Biaxial strain in the (100) plane needed for a chosen volume per atom in TiMoN2 (Cc)

Goal: find the biaxial strain in the (100) plane that gives TiMoN2 (Cc) a volume per atom of 9.713 Å³, to within 0.020 Å³. Each run is a PBEsol calculation in VASP 6.6.1. Calculations exist for -1.5, -0.75, 0, +0.75 and +1.5 % and for no other settings.

A first calculation at +1.5 % returns 9.819 Å³.
So far the result is too high. We know that stretching a crystal usually gives it more volume. This points to 0 %, which gives 9.635 Å³.
A straight line through the last two points gives about +0.64 %. The nearest available setting is +0.75 %. It yields 9.725 Å³.
The result meets the tolerance. We stop here.

The runs appear below in the order in which they were done.

```
strain (%)  volume per atom (Å³)
1.5                        9.819
0                          9.635
0.75                       9.725
```